Screening of crystals that contain oxygen for a specified transverse speed of sound

To find which of 10 crystals that contain oxygen reaches a transverse speed of sound of 1.807 km/s to within 0.100 km/s, candidates were calculated in turn using MACE-MPA-0 as implemented in MACE.

For all candidates, the mean atomic mass is known beforehand, as shown below.

| candidate | mean atomic mass (u) |
|---|---|
| CdCoO2 (R3m) | 51 |
| La2LuInO6 (R3) | 66 |
| GaCu2BiO4 (P-3m1) | 59 |
| ZrHfSiGeO8 (Pm) | 42 |
| ScInCu2O4 (P2/m) | 44 |
| LiHgO (P4/mmm) | 75 |
| SnO2 (Fd-3m) | 50 |
| ScBSO2 (Cc) | 24 |
| W2TeO9 (P-3m1) | 53 |
| MgAs2O6 (Cmmm) | 30 |

Earlier results for crystals that contain oxygen show that those with a higher mean atomic mass mostly have a lower transverse speed of sound, and this trend guided the choice. For ScInCu2O4, the first crystal calculated, the transverse speed of sound is 2.567 km/s. Too high a value calls for a higher mean atomic mass, so W2TeO9, with 53 u, follows and gives 4.273 km/s. With W2TeO9, the result moved away from the target despite the rule of thumb, a sign that the mean atomic mass does not account for everything. Since the value exceeds the target, the next candidate is LiHgO, whose mean atomic mass is higher at 75 u. Its result is 1.834 km/s. This crystal is therefore the one that was sought, and the search ended there.